Finding the pressure that gives K2TeOF4 (Cmcm) a target lattice parameter c

The question is at which pressure the lattice parameter c of K2TeOF4 (Cmcm) reaches 6.32 Å, within 0.04 Å. I approached it with PBEsol calculations in CP2K. Please keep in mind that only 0, 5, 10 and 20 GPa can be computed. Intermediate settings are not accessible.

At 0 GPa, the calculation gives 6.65 Å. Because pressure usually shortens the lattice parameters, and the current value is too high, the appropriate next step is 5 GPa. The run there gives 6.40 Å. Going further in the same direction, at 10 GPa, the result was 6.19 Å. Between 5 GPa and 10 GPa, two adjacent settings, the result passes the target of 6.32 Å, but neither lies within the tolerance. The search therefore concludes without a match. The nearest result is that of 5 GPa, at 6.40 Å, and a straight line between the two results suggests the target would be reached at approximately 6.9 GPa.

The full set of runs, in the order in which they were carried out, is given below.

```
pressure (GPa),c (Å)
0,6.65
5,6.40
10,6.19
```